## Computational search for a given mean nearest-neighbour distance in crystals of space group Pmmm that contain aluminium

The search concerns which of 11 crystals of space group Pmmm that contain aluminium has a mean nearest-neighbour distance of 2.84 Å to within 0.03 Å. Candidates are evaluated one by one using PBE in SIESTA.

The following table gives the mean atomic mass of each candidate, which is known in advance.

\begin{tabular}{lr}
\hline
candidate & mean atomic mass (u) \\
\hline
V12AlSn3 & 62.15 \\
Al3InN4 & 31.47 \\
Al7Co4Rh & 43.96 \\
Al6Cu5Rh & 48.54 \\
TiTaAl2 & 70.70 \\
Ta2AlIr & 145.28 \\
KAlAgF5 & 33.62 \\
AlNiCuMo & 61.29 \\
YSc2AlN4 & 32.73 \\
AlInBi2 & 139.94 \\
Al4NiCu2Pt & 61.10 \\
\hline
\end{tabular}

Candidates are selected on the basis that, for crystals of space group Pmmm that contain aluminium, earlier results mostly link a higher mean atomic mass with a larger mean nearest-neighbour distance. V12AlSn3 is calculated first and gives 2.49 Å. The result lies below the target, and the next candidate is therefore AlInBi2, whose mean atomic mass is higher at 139.94 u. A value of 3.09 Å is obtained. The result lies above the target, and the next candidate is therefore TiTaAl2, whose mean atomic mass is lower at 70.70 u. A value of 2.83 Å is obtained. With this value, the target of 2.84 Å is reached, and this crystal was taken as the answer after three runs.